Which of 16 crystals that contain cadmium has an effective electron mass of 0.203 mₑ, to within 0.020 mₑ? Candidates are calculated one after another with LDA in the unnamed plane-wave code. The following table lists the minimum direct gap of the candidates, taken from previous calculations.

| candidate | structure | minimum direct gap (eV) |
|---|---|---|
| Zn3BeCd4Te8 | Pm | 0.9 |
| Mg3Cd5Te6Se2 | R3m | 0.5 |
| Zn5CdTe6 | C222 | 0.4 |
| ScInCdO4 | R3m | 1.3 |
| AlInCdO4 | R3m | 1.2 |
| YInCdO4 | R3m | 1.1 |
| Mg5CdTe6 | C2 | 1.1 |
| KCdF3 | cubic perovskite | 5.0 |
| MgCdS2 | P3m1 | 1.9 |
| HfCd2SnO6 | C2/m | 2.0 |
| Zn3BeCd4S8 | Pm | 1.5 |
| MgCdO2 | I-42d | 1.2 |
| Cs2CdPbBr6 | Pmm2 | 1.8 |
| Zn3BeCd4Se8 | Pm | 0.8 |
| Be5CdO6 | Cm | 2.6 |
| ZnCd2Te2Se | Imm2 | 0.5 |

Previous results for crystals that contain cadmium suggest that the effective electron mass is mostly larger when the minimum direct gap is larger, and the candidates are chosen accordingly.

1. The initial calculation, for Zn3BeCd4Te8, returns 0.090 mₑ.
2. This lies below the target. With its larger minimum direct gap of 1.8 eV, Cs2CdPbBr6 is calculated next and gives 0.311 mₑ.
3. The straight line defined by the last two results meets the target at a minimum direct gap of approximately 1.4 eV. The next calculation is therefore for ScInCdO4, whose minimum direct gap of 1.3 eV is the closest available, and it gives 0.248 mₑ.
4. That is too high, so the next candidate has a smaller minimum direct gap: YInCdO4, at 1.1 eV. It gives 0.205 mₑ.

This is close enough to the target of 0.203 mₑ, and the search concludes with this crystal after four runs.